The task is to find a crystal with a shear modulus of 31 GPa, within 4 GPa, among 11 crystals of space group Imm2. Calculations run one by one with SevenNet-0 in SevenNet 0.13.0. Earlier calculations give the mean nearest-neighbour distance for every candidate. These values are listed here.

| candidate | mean nearest-neighbour distance (Å) |
|---|---|
| ZrHf3N4 | 2.265 |
| TaNbC2 | 2.275 |
| Sr2Ca2Sb2O | 2.784 |
| CsRbPdIBr5 | 2.833 |
| GaIn4As5 | 2.606 |
| AlGa3InSb5 | 2.717 |
| YSc2In2N5 | 2.305 |
| Sr2Ca2As2O | 2.666 |
| Ti2Mo2CN | 2.085 |
| Ba3SrBiSb | 3.530 |
| Si7Sn3 | 2.436 |

Earlier results for crystals of space group Imm2 show a trend. Those with a larger mean nearest-neighbour distance mostly have a lower shear modulus. This guides the choice of the next candidate.

Candidate 1 is CsRbPdIBr5. The calculated shear modulus is 3 GPa. That is too low. Next comes a crystal with a smaller mean nearest-neighbour distance: GaIn4As5, at 2.606 Å. It gives 18 GPa. A straight line through the last two results puts the target at a mean nearest-neighbour distance of about 2.409 Å. Si7Sn3 comes nearest among those left, at 2.436 Å. It gives 28 GPa. The target was 31 GPa. This crystal meets it. No further candidates are needed.